We look among 10 crystals of space group I4/mcm for one with a density of states near the Fermi level of 0.285 states/eV per atom, within 0.020 states/eV per atom. Each candidate is calculated separately with LDA in GPAW. From earlier calculations we have the following values of mean nearest-neighbour distance for the candidates.

| candidate | mean nearest-neighbour distance (Å) |
|---|---|
| InAu2 | 2.77 |
| Na2Au | 2.90 |
| Cd2Au | 2.79 |
| Hf2Ge | 2.72 |
| Re2B | 2.30 |
| Hf2Si | 2.69 |
| W2B | 2.36 |
| Hf2Ni | 2.63 |
| MnSi2 | 2.38 |
| Mo2B | 2.35 |

For crystals of space group I4/mcm, earlier results suggest a simple rule: a larger mean nearest-neighbour distance usually means a lower density of states near the Fermi level. We let this rule steer the search. For Hf2Ni, the first crystal we calculate, the density of states near the Fermi level is 0.960 states/eV per atom. That is too high, so the next candidate has a larger mean nearest-neighbour distance: Na2Au, with 2.90 Å. It gives 0.285 states/eV per atom. We have found the crystal we were looking for, after two runs.